Among 10 crystals that contain sulfur, one with an effective hole mass of 0.23 mₑ, within 0.04 mₑ, is to be found. Candidates are calculated one at a time with PBEsol in SIESTA.

Earlier calculations give the following values of minimum direct gap for the candidates.

```
candidate            minimum direct gap (eV)
Ba3SeS2 (P-6m2)                         2.32
MgZn2HgS4 (P3m1)                        1.12
HfAg2PbS4 (C2/m)                        0.37
BaNa4S2Br2 (P4/mmm)                     2.22
Mg3SeS2 (P-6m2)                         2.08
LiGaS2 (I-42d)                          2.96
ScAgS2 (P3m1)                           1.87
Li4InAg3S4 (P-43m)                      1.09
Mg2SnS3 (P-3m1)                         1.49
Lu3CuTe2S3 (P-62m)                      1.44
```

The choice was guided by earlier results for crystals that contain sulfur: where the minimum direct gap is larger, the effective hole mass is mostly larger as well. First candidate: Mg3SeS2. Result: 0.52 mₑ. Since the last value exceeds the target, a candidate with a smaller minimum direct gap is chosen. Mg2SnS3 (1.49 eV) gives 0.44 mₑ. To bring the result down, MgZn2HgS4 is calculated next, with a smaller minimum direct gap of 1.12 eV. It gives 0.43 mₑ. The result is too high, so a crystal with a smaller minimum direct gap is taken next: Li4InAg3S4, with 1.09 eV. It gives 1.26 mₑ. The result for Li4InAg3S4 moved away from the target, against the rule of thumb. So the minimum direct gap is not all that counts. The search continues. Since the last value exceeds the target, a candidate with a smaller minimum direct gap is chosen. HfAg2PbS4 (0.37 eV) gives 0.22 mₑ. This crystal meets the target. The search was completed in five runs.